## A chosen energy above the undeformed crystal for GaN (wurtzite), reached by varying the shear strain ε_xz

The aim is to find the shear strain ε_xz at which GaN (wurtzite) has an energy above the undeformed crystal of 1.2 meV/atom, to within 0.3 meV/atom. The runs use LDA in the unnamed plane-wave code. Calculations can be done at +0.33, +0.67, +1, +1.33, +1.67 and +2 % and at no other setting.

Run one is at +1.67 % and yields 3.7 meV/atom. We are too high at the moment. Since the energy rises as the crystal is deformed further, +1.33 % is the sensible next step. It comes out at 2.3 meV/atom. The direction is right but the step was too short. Going further, to +1 %, gives 1.3 meV/atom. That matches 1.2 meV/atom within the tolerance, so no more runs are needed.